A search was made for the strain along [001] under uniaxial stress at which the minimum direct gap of AlGaIn2As4 (P-42m) equals 0.186 eV to within 0.007 eV, using PBEsol as implemented in VASP. Calculations are available only at -0.8, 0, +0.8 and +1.6 %, so the search is confined to these settings.

Starting at +1.6 %, the calculation gives 0.169 eV. With the first run placed at one end of the range of settings and its result too low, the remaining candidates all lay on one side, and the following run, at 0 %, gave 0.236 eV. With the target enclosed by the runs at 0 % and +1.6 %, the search continues at +0.8 %, where the value is 0.204 eV. The search ended without a suitable setting. The target of 0.186 eV lies between the results for the neighbouring settings +0.8 % and +1.6 %, but neither comes within the tolerance. The closer of the two is +1.6 %, with 0.169 eV, and a straight line between the two results reaches the target at about +1.21 %.